Screening crystals of space group P6_3mc for a target effective hole mass

Among 12 crystals of space group P6_3mc, the one with an effective hole mass of 0.18 mₑ, within 0.03 mₑ, was sought by calculating one candidate after another with r2SCAN in the unnamed plane-wave code.

For each candidate, the band gap is already known from previous calculations and is shown below.

| candidate | band gap (eV) |
|---|---|
| AlGaInP3 | 1.407 |
| La4MgS6O | 3.175 |
| YInCO | 1.445 |
| Zn2HgTe3 | 0.686 |
| MgZn2Te3 | 1.903 |
| CdS | 1.563 |
| CaInAsO | 1.299 |
| Zn3PbTe4 | 0.676 |
| AlGaInAs3 | 0.588 |
| ZnS | 2.721 |
| SrSnO3 | 3.043 |
| AlGaInN3 | 1.330 |

Among crystals of space group P6_3mc, a larger band gap has mostly gone along with a larger effective hole mass in earlier results, which served as a guide in this search.

For YInCO, the first candidate, the calculated effective hole mass is 0.53 mₑ. To bring the value down, the search moves to a smaller band gap and takes Zn2HgTe3 (0.686 eV), which gives 0.18 mₑ. This is the crystal that was sought, and the search ends here.